# The strain along [0001] under uniaxial stress at which SiGe2Pb (R3m) attains a given mean nearest-neighbour distance

The task is to find the strain along [0001] under uniaxial stress that brings the mean nearest-neighbour distance of SiGe2Pb (R3m) to 2.494 Å, within 0.001 Å, with PBEsol calculations in VASP 6.6.1. Runs could be performed at 0, +0.8, +1.6 and +2.4 % and at no other settings.

The first run, at +1.6 %, gives 2.498 Å.

Since stretching a crystal usually moves its atoms apart and the present value is too high, 0 % is the natural next setting. It yields 2.490 Å.

Drawn through the last two runs, a straight line meets the target at about +0.80 %. The next run is at +0.8 %, the nearest setting, and gives 2.494 Å.

This is close enough to the target, and three runs suffice.